# A search among crystals of space group Pm for a chosen volume per atom

Using LDA in SIESTA, I calculated the volume per atom for one candidate at a time, to find which of 11 crystals of space group Pm reaches 11.5 Å³ within 0.5 Å³.

The mean atomic mass is already known for every candidate and is listed below:

```
candidate    mean atomic mass (u)
NbW3Se5S3                      95
ZrTiNi2Si4                     46
ZrTiTe2Se2                     92
HfV2WSi4                       72
Nb3IrSi4                       73
In8Te3Se3S2                   100
Si2Ge9C5                       48
Ti3VSi3Ge                      44
HfTi3Si4                       54
MgZnCd2S4                      55
Ti2NbWO8                       42
```

For crystals of space group Pm, earlier results indicate that the volume per atom is mostly larger where the mean atomic mass is higher. The choice of candidates followed this.

The first candidate was MgZnCd2S4, for which the volume per atom came out as 22.0 Å³. That is too high, so I took a crystal with a lower mean atomic mass next: Ti2NbWO8, with a mean atomic mass of 42 u. It gave 10.6 Å³. On a straight line through the two latest results, the target corresponds to a mean atomic mass of about 43 u. Among the remaining crystals, Ti3VSi3Ge is closest at 44 u. It gave 14.1 Å³. I regret that the search ended without finding a crystal that meets the requirement. By the rule that guided it and by the results obtained, the mean atomic mass of the wanted crystal should fall between 42 u and 44 u. No untried candidate lies in that interval. Of all the crystals computed, Ti2NbWO8 came closest, with 10.6 Å³.